The question is which of 12 crystals that contain arsenic has a mean nearest-neighbour distance of 1.762 Å, within 0.030 Å. The mean nearest-neighbour distance is calculated with MACE-MPA-0+D3(BJ) in MACE, one candidate at a time. The search can draw on the mean atomic mass, which is known for every candidate:

| candidate | structure | mean atomic mass (u) |
|---|---|---|
| Al3InSb3As | R3m | 79.50 |
| Al3AsP2 | Cc | 36.30 |
| Ga3InAs3P | Pm | 72.47 |
| Ga5InAs6 | P3m1 | 76.08 |
| SbAsI3Cl3 | P3 | 85.47 |
| RuAs2 | Pnnm | 83.64 |
| In3SbAsP | Imm2 | 95.35 |
| AlIn3As4 | Amm2 | 83.89 |
| GaBAs2 | R3m | 57.59 |
| B4As3N | P-43m | 35.25 |
| B4AsN3 | P-43m | 20.02 |
| Al3SbAs2 | Imm2 | 58.76 |

Earlier results show a trend among crystals that contain arsenic: the mean atomic mass and the mean nearest-neighbour distance mostly rise together, so a higher mean atomic mass points to a larger mean nearest-neighbour distance. The candidates are chosen accordingly.

1. In3SbAsP comes first and gives 2.646 Å.
2. A value that is too high calls for a lower mean atomic mass, so B4As3N, whose mean atomic mass is 35.25 u, is calculated next, giving 1.853 Å.
3. The next candidate, B4AsN3, has a lower mean atomic mass of 20.02 u, chosen because the last result was too high. Its result is 1.689 Å.

At this point the search is closed without a result. Its guiding rule and the values obtained so far require mean atomic mass between 20.02 u and 35.25 u. The untried candidates all lie outside this window. The nearest computed value was B4AsN3's, at 1.689 Å.